I search for the strain along [110] under uniaxial stress that gives BaNi2AsP (P4mm) a transverse strain of -0.507 % (tolerance 0.050 %), calculating with MACE-MPA-0 in MACE. My calculations are restricted to -1.6, -0.8, +0.8 and +1.6 %, so the answer has to come from those runs.

First run at -0.8 %: 0.257 %.

The last result is too high, and a crystal that is stretched in one direction usually shrinks across it. I therefore chose +1.6 % as the next setting. Result: -0.492 %.

Done: +1.6 % gives -0.492 %, close enough to -0.507 %. Total: two runs.